Which of the crystals that contain phosphorus comes closest to a target maximum zone-centre phonon frequency without LO shift

To find a crystal among 9 crystals that contain phosphorus with a maximum zone-centre phonon frequency without LO shift of 953 cm⁻¹ (within 20 cm⁻¹), I calculated candidates one at a time using GFN1-xTB in tblite 0.8.0. From earlier calculations, the bulk modulus of each candidate is already known:

\begin{tabular}{lr}
\hline
candidate & bulk modulus (GPa) \\
\hline
B4AsP3 (Amm2) & 160 \\
Al3In2P5 (R3m) & 69 \\
Al3Ga2As4P (R3m) & 64 \\
B2PN (R3m) & 214 \\
In3As2P (Pmm2) & 58 \\
In3AsP2 (P3m1) & 62 \\
Al8AsP7 (Pmm2) & 69 \\
AlGa4As4P (Cm) & 57 \\
Al3AsP2 (I-4m2) & 69 \\
\hline
\end{tabular}

Going by earlier results for crystals that contain phosphorus, those with a higher bulk modulus mostly have a higher maximum zone-centre phonon frequency without LO shift. This guides which one to try.

The first candidate is In3As2P, and its maximum zone-centre phonon frequency without LO shift comes out as 336 cm⁻¹.

The value falls short, so the choice falls on B2PN, which has a higher bulk modulus of 214 GPa. It gives 953 cm⁻¹.

It falls within the tolerance, so the crystal has been found.